### MgZnO2 (P-4m2): solving for the biaxial strain in the (001) plane that yields a given volume per atom

The question here is at which biaxial strain in the (001) plane the volume per atom of MgZnO2 (P-4m2) reaches 12.190 Å³, within 0.010 Å³. We answer it with PET-OMat-S calculations in UPET. The settings available for a run are -1.5, -0.75, 0, +0.75 and +1.5 %, and nothing in between.

We start at +1.5 % and get 12.408 Å³. Running +0.75 % next gives 12.361 Å³. This setting was chosen because the value was too high and stretching a crystal usually gives it more volume. From the last two runs, a linear estimate lands at about -1.98 %. The closest setting we have is -1.5 %. There the value is 12.190 Å³. That is close enough to 12.190 Å³, and the search ends after three runs.